At which biaxial strain in the (100) plane the volume per atom of Cu2SiSe3 (Cc) reaches 22.650 Å³, within 0.070 Å³, is determined below by a series of PET-OMat-S calculations in UPET 0.3.1. The available runs are restricted to the settings 0, +1.5, +3 and +4.5 %.

The first run, at +1.5 %, gives 21.723 Å³.
As the current value is too low and stretching a crystal usually gives it more volume, the search moves to +3 %. The result there is 22.175 Å³.
A straight line through the last two runs reaches the target at about +4.6 %. The nearest available setting is +4.5 %, which gives 22.633 Å³.
This lies within the tolerance, and the search is complete after three runs.

All calculations are collected in the following table, in order of execution.

```
strain (%)  volume per atom (Å³)
1.5                       21.723
3                         22.175
4.5                       22.633
```